The question was what biaxial strain in the (110) plane brings the mean nearest-neighbour distance of NaCl (rock salt) to 2.7929 Å, give or take 0.0006 Å. I searched for the answer with r2SCAN in VASP. Runs are possible only at 0, +0.75, +1.5 and +2.25 %.

I started at 0 % and got 2.7854 Å. The last result was too low, and since stretching a crystal usually moves its atoms apart, +1.5 % was the sensible next setting. That run gave 2.7931 Å. That meets the target: at +1.5 % the value is 2.7931 Å. It took two runs in all. From an interpolation between the runs, I'd put the point of exactly 2.7929 Å at roughly +1.461 %.